Tuning the mean nearest-neighbour distance of TaNbC2 (P-6m2) by varying the shear strain between [11-20] and [1-100]

We sought the shear strain between [11-20] and [1-100] at which the mean nearest-neighbour distance of TaNbC2 (P-6m2) reaches 2.2702 Å, within 0.0010 Å. The mean nearest-neighbour distance was calculated with PET-OMat-S in UPET 0.3.1. Only 0, +1.5, +3 and +4.5 % are available as settings for the runs.

At 0 %, the result is 2.2734 Å.

The result of the first run was too high. That run used a setting at the end of the range, so only one side was left to search. With +1.5 %, the value was 2.2679 Å.

No setting met the tolerance. The target of 2.2702 Å lies between the results for 0 % and +1.5 %, which are neighbouring settings, but neither result is close enough. The closest is +1.5 %, with 2.2679 Å. A straight line between the two results reaches the target at about +0.9 %.